Among 14 crystals that contain magnesium, one with a band gap of 3.63 eV is sought. The tolerance is 0.20 eV. Candidates are calculated one after another with PBE0@PBE in GPAW 26.7.0. Before these calculations, all structures were relaxed with PBEsol.

The candidates and their known mean atomic mass are listed below.

```
candidate     structure  mean atomic mass (u)
MgAl4PbO8         F-43m                  33.4
MgZn2CdTe4           Pm                  97.2
MgCd2SeS2         I-4m2                  65.4
CsMgCl3        P6_3/mmc                  52.7
Mg2Zn2Te2SeS         Pm                  68.2
Mg3ZnO4            C2/m                  25.3
MgSiSb2           I-42d                  74.0
Mg2GeSnN4            Pc                  37.0
Mg3B2O6            Pnnm                  17.3
MgZn3Te2SeS          Pm                  73.3
MgCdO2            P-4m2                  42.2
Mg4TeSe2S          Pmm2                  51.9
Mg2Cd4Te5Se        Pmm2                 101.3
MgPbSe2            R-3m                  97.4
```

For crystals that contain magnesium, earlier results link mean atomic mass and band gap. A higher value of one mostly comes with a lower value of the other. The choice of candidates follows this. A first calculation for MgSiSb2 yields a band gap of 2.05 eV. Too low a value calls for a lower mean atomic mass. The next candidate is Mg4TeSe2S, at 51.9 u. The result is 3.31 eV. By a straight line through the last two points, the target lies near a mean atomic mass of 46.3 u. Of the candidates left, MgCdO2 is closest, with 42.2 u. It yields 3.16 eV. The result for MgCdO2 departs from the expected trend. The mean atomic mass does not account for everything. Further candidates follow. Since the result is too low, Mg2GeSnN4 comes next. Its mean atomic mass of 37.0 u is lower. The calculation gives 3.63 eV. This is within the tolerance. This crystal is the one sought.